### Picking one of the crystals that contain oxygen by its Debye temperature

We have 13 crystals that contain oxygen. We want one with a Debye temperature of 760.15 K, give or take 10.00 K. Each candidate is calculated in turn, using MACE-MPA-0 in MACE.

Earlier calculations give the volume per atom of each candidate. They are listed below.

```
candidate,structure,volume per atom (Å³)
MgZn3Cd2O6,C2,13.759
Sc2TaNbO8,Immm,12.236
Na5In3O4,I4/mmm,17.367
AlCuO2,P6_3/mmc,10.317
BaSrLaRuO6,R3,15.673
Mg5CuO6,Cmmm,9.643
Ba2LaNbO6,Fm-3m,16.895
Ba2TaGaO6,Fm-3m,13.562
CaMg2WO6,P2_1/c,12.000
HfGeO4,F-43m,25.558
Cd2MoSiO7,Cm,14.383
YScSi2O7,C2/c,12.674
Na6CuAgO4,R-3,15.811
```

Among crystals that contain oxygen, a larger volume per atom mostly goes with a lower Debye temperature. This guides our choice.

First up: HfGeO4. We get a Debye temperature of 256.19 K. Since the value is too low, a crystal with a smaller volume per atom is chosen next. This is YScSi2O7, with 12.674 Å³, and it gives 588.82 K. With the result below the target, the search moved to Mg5CuO6, whose volume per atom is smaller at 9.643 Å³, and obtained 760.28 K. This crystal is the one we were looking for.